The change in volume per atom of point defects in crystals that contain tellurium and the search for a target value

For a set of 14 point defects in crystals that contain tellurium, the task is to find one with a change in volume per atom of -1.674 %, within 0.100 %. Candidates are calculated one by one with SevenNet-0+D3(BJ) in SevenNet. For each candidate, the distance to the site's neighbours was already available from earlier calculations:

| candidate | crystal structure | defect | mean distance to neighbours (Å) |
|---|---|---|---|
| WTeSe | P6_3mc | Sb-doped, cell of 24 atoms | 2.71 |
| Mo2TeSe3 | P3m1 | Sc-doped, cell of 24 atoms | 2.71 |
| MgCdTe2 | R3m | As-doped, +0.75% biaxial strain in the (0001) plane, cell of 28 atoms | 2.58 |
| Ga3InTe4 | P3m1 | 6.25% Cl | 2.59 |
| Bi2TeSe | P3m1 | S-doped, cell of 36 atoms | 3.04 |
| WMoTe2S2 | P3m1 | P-doped, cell of 36 atoms | 2.47 |
| MgCd5TeSe5 | Cm | Sb-doped, cell of 36 atoms | 2.79 |
| BiSb3Te5Se | R3m | Ti-doped, cell of 30 atoms | 2.78 |
| Bi3Sb3Te5Se4 | Cm | I-doped, cell of 30 atoms | 3.29 |
| Ga4TeSe2S | P3m1 | Si-doped, cell of 32 atoms | 2.51 |
| CrSiTe3 | R-3 | B-doped, cell of 30 atoms | 2.18 |
| W2TeSe3 | P3m1 | P-doped, cell of 24 atoms | 2.46 |
| Ga4TeSeS2 | P3m1 | Sb-doped, cell of 32 atoms | 2.62 |
| Zn4Hg2TeSe5 | P3m1 | 25% Tl | 2.83 |

For point defects in crystals that contain tellurium, earlier results show that a larger distance to the site's neighbours mostly goes with a larger change in volume per atom, and the choice of candidates followed this trend.

For the first candidate, As-doped MgCdTe2, the result is -0.949 %. The result is above the target, so we choose a crystal with a smaller distance to the site's neighbours, namely P-doped WMoTe2S2 (2.47 Å). It gives -1.651 %. The result matches the target of -1.674 % within the tolerance, so this crystal is the one sought.